### Tuning the density of states near the Fermi level of Rh (fcc) through the thickness of a film with (111) faces

The density of states near the Fermi level of Rh (fcc) is to be brought to 1.83 states/eV per atom, within 0.02 states/eV per atom, by choosing the thickness of a film with (111) faces. Calculations use PBEsol in Quantum ESPRESSO 7.5. Only the settings 4.4, 6.5, 8.7 and 10.9 Å are available for calculation.

The first run, at 8.7 Å, gives 1.58 states/eV per atom.
The result is below the target. A second run at 6.5 Å is needed to find the direction. It gives 1.65 states/eV per atom.
The change was in the right direction but too small. A run further on, at 4.4 Å, gives 1.84 states/eV per atom.
The deviation from 1.83 states/eV per atom is within the tolerance. In total, the search took three runs.